### Tuning SrAg4SbAs (R3m) to a set density through the strain along [0001] under uniaxial stress

For SrAg4SbAs (R3m), the strain along [0001] under uniaxial stress is changed until the density comes to 8.074 g/cm³, within 0.006 g/cm³. Method: PBEsol. Program: VASP 6.6.1. Runs are available only at -2.4, -1.6, -0.8 and 0 %.

At 0 %, the first run gives 7.957 g/cm³. So far the value is too low. The search moves to -0.8 % because stretching a crystal usually lowers its density. Result: 7.998 g/cm³.

A straight line through the two latest runs meets the target at about -2.28 %. At -2.4 %, the nearest setting, the run gives 8.074 g/cm³. This is within the tolerance. The search ends.